This search covers 15 crystals that contain thallium. The target volume per atom is 20.371 Å³, within 0.700 Å³. Candidates are calculated one after the other with rev-vdW-DF2 in VASP. The candidates, with their known mean atomic mass:

```
candidate,structure,mean atomic mass (u)
CrTl2Fe3Se4,P-4m2,94.42
GaTlO2,P4mm,76.53
Tl2SbCl,P-6m2,141.49
Ga2Tl2TeSe3,P3m1,114.09
YZnTlC2,P-4m2,76.54
Tl2NCl,Pmn2_1,114.55
TaTlSe4,P-6m2,116.87
TlMo2BiO6,Pmm2,70.13
Tl2HgC2,P-3m1,126.67
InTlGeI3Cl3,R3m,97.65
Tl3AsSeS2,Cm,118.74
TlI,rock salt,165.64
InTlH2O2,Amm2,58.87
TlAgTeO3,Iba2,81.31
Tl4O3,P2_1/m,123.65
```

Earlier results for crystals that contain thallium show a trend. Those with a higher mean atomic mass mostly have a larger volume per atom. This guides the choice of candidates. The search starts with Tl2SbCl. Result: 30.814 Å³. The last result is too high, so the search moves to a lower mean atomic mass. InTlGeI3Cl3 (97.65 u) gives 32.352 Å³. InTlGeI3Cl3 moved the value away from the target, against the rule of thumb. The mean atomic mass alone does not decide the result. The search continues. With the result above the target, I go to a lower mean atomic mass and calculate InTlH2O2 (58.87 u). It gives 15.613 Å³. A linear estimate places the target near a mean atomic mass of 69.89 u. The next candidate is TlMo2BiO6 (70.13 u), the closest of those remaining, with a result of 13.140 Å³. The result of TlMo2BiO6 contradicts the rule of thumb. It lies further from the target. The mean atomic mass is not the only factor. The search goes on. Next comes CrTl2Fe3Se4, chosen for its higher mean atomic mass of 94.42 u because the last result was too low, and it yields 19.741 Å³. The result is within the tolerance. This crystal is the answer. The search took five runs.